### Selecting one of the crystals of the Cu3Au type by its maximum atomic spin moment

We search 9 crystals of the Cu3Au type for a maximum atomic spin moment of 3.76 μB within 0.10 μB. The maximum atomic spin moment of each candidate is calculated separately with PBEsol in SIESTA 5.4.2. The density of states near the Fermi level of each candidate is known from earlier calculations. The values are listed below.

| candidate | DOS within 0.2 eV of the Fermi level (states/eV per atom) |
|---|---|
| AlCo3 | 1.6 |
| NiPd3 | 1.8 |
| ScNi3 | 1.0 |
| GaNi3 | 0.9 |
| CrAu3 | 0.4 |
| Ni3Pd | 1.6 |
| MnPt3 | 0.8 |
| InNi3 | 1.4 |
| Fe3Sn | 0.8 |

Earlier results for crystals of the Cu3Au type show that those with a higher density of states near the Fermi level mostly have a smaller maximum atomic spin moment. This guides the choice among the candidates. Candidate 1 is NiPd3. Its maximum atomic spin moment is 0.81 μB. The result is below the target. A lower density of states near the Fermi level is chosen next: Fe3Sn, with 0.8 states/eV per atom, which gives 2.31 μB. The value lies below the target. The next choice is CrAu3, with a lower density of states near the Fermi level of 0.4 states/eV per atom. It gives 3.81 μB. The result agrees with the target of 3.76 μB within the tolerance. This crystal is the one looked for.